Search among crystals of two elements by transverse speed of sound

Which of 13 crystals of two elements has a transverse speed of sound of 5.1 km/s, within 0.2 km/s, is determined by calculating the transverse speed of sound for one candidate at a time with vdW-DF-cx in VASP 6.6.1.

The volume per atom of each candidate is known from earlier calculations and is listed below.

```
candidate            volume per atom (Å³)
GaSb (zinc blende)                 28.829
VC (rock salt)                      8.846
FeMo (CsCl type)                   13.128
BaAl2 (cubic Laves)                24.941
GaAs (zinc blende)                 22.902
SnC7 (P-43m)                        8.109
MoSb (CsCl type)                   17.881
NbC (rock salt)                    11.264
GaN (zinc blende)                  11.429
NaIn3 (Cu3Au type)                 25.155
LaIn3 (Cu3Au type)                 26.242
GaP (zinc blende)                  20.232
LaAl2 (cubic Laves)                22.045
```

Among crystals of two elements, a larger volume per atom has mostly gone with a lower transverse speed of sound in earlier results. The choice of candidate is guided by this. Calculation of the first candidate, BaAl2, yields 2.8 km/s. A smaller volume per atom is sought because the last value is too low. The candidate FeMo (13.128 Å³) is taken and gives 2.5 km/s. Contrary to the rule of thumb, the value for FeMo lies further from the target. The volume per atom is therefore not the only factor, and the search goes on. As the last value lies below the target, SnC7, with a smaller volume per atom of 8.109 Å³, follows. It yields 6.1 km/s. A straight line through the last two results puts the target at a volume per atom of about 9.503 Å³. Of the remaining candidates, VC comes nearest (8.846 Å³) and gives 6.2 km/s. For VC, the result departs from the target, against the expected tendency. This shows that more than the volume per atom is involved. The search proceeds. With the result too high, GaN is calculated next, as its volume per atom of 11.429 Å³ is larger. The value obtained is 4.2 km/s. A straight-line estimate through the last two results gives a volume per atom of about 10.267 Å³. The nearest remaining candidate, NbC at 11.264 Å³, yields 5.1 km/s. This is the crystal that was looked for. The search is concluded after six runs.